# Finding a crystal with a chosen ionisation energy among films with (110) faces

Out of 14 films with (110) faces, we look for one with an ionisation energy of 4.509 eV, within 0.100 eV, and compute the ionisation energy one candidate at a time with PBE in CP2K.

We know the band gap of every candidate from earlier calculations. The table shows them.

| candidate | crystal structure | film | band gap (eV) |
|---|---|---|---|
| HfSiO4(110) | I4_1/amd | 11.7 Å | 4.533 |
| GeSiC2(110) | I-42d | 6.4 Å, H-capped | 2.631 |
| TaAlO4(110) | I4_1md | 4.6 Å | 3.922 |
| Cs2PtBr6(110) | – | 8 Å, Br at the surface | 1.567 |
| Hg3Te2Se(110) | – | 14 Å, Se at the surface | 0.160 |
| AlCuS2(110) | I-42d | 7.5 Å | 1.826 |
| InSb(110) | – | 9 Å, Sb at the surface | 0.700 |
| NaLiCl2(110) | – | 7 Å, Na at the surface | 4.515 |
| HfSnS4(110) | Imma | 5.2 Å | 0.967 |
| AlAs(110) | zinc blende | 4.1 Å | 1.950 |
| KCl(110) | CsCl type | 10.8 Å | 4.197 |
| SiO2(110) | rutile | 6.0 Å | 3.959 |
| Sc2InN3(110) | I4/mmm | 9.2 Å | 1.096 |
| Si7Se2S12(110) | – | 14 Å, Se at the surface | 2.128 |

Earlier results for films with (110) faces show that those with a larger band gap mostly have a higher ionisation energy. We use that to pick which candidate to try. We begin with AlCuS2(110) and get 5.442 eV. Since we're above the target, we try InSb(110), with its smaller band gap of 0.700 eV. It gives 4.502 eV. This crystal meets 4.509 eV, and we need to look no further.